This search covers 10 crystals of space group Cmcm. The aim is a maximum zone-centre phonon frequency without LO shift of 99 cm⁻¹, with a tolerance of 10 cm⁻¹, and the maximum zone-centre phonon frequency without LO shift is computed with PET-OMAD-S in UPET 0.3.1 for one candidate at a time.

The table below lists the bulk modulus of each candidate, taken from earlier calculations.

| candidate | bulk modulus (GPa) |
|---|---|
| SrPd | 42 |
| TiSi | 144 |
| HfSi | 142 |
| NiB | 271 |
| K2AuP | 22 |
| BaPd | 33 |
| ZrSi | 133 |
| InBr | 21 |
| SrSi | 43 |
| RhRu3 | 317 |

Earlier results for crystals of space group Cmcm show that those with a higher bulk modulus mostly have a higher maximum zone-centre phonon frequency without LO shift. We use this to guide the choice of candidates.

We started with RhRu3, which gives 253 cm⁻¹.

That is too high, so the next candidate should have a lower bulk modulus. We chose NiB, whose bulk modulus is 271 GPa, and it gives 770 cm⁻¹.

Here the rule of thumb fails. NiB moves away from the target, so more than the bulk modulus matters. Since the value is too high, we picked K2AuP, which has a lower bulk modulus of 22 GPa. The result is 316 cm⁻¹.

The result is above the target, which points to a crystal with a lower bulk modulus. Next is InBr (21 GPa), giving 97 cm⁻¹.

The result lies close enough to 99 cm⁻¹, which makes this crystal the one we wanted. The search ended after four runs.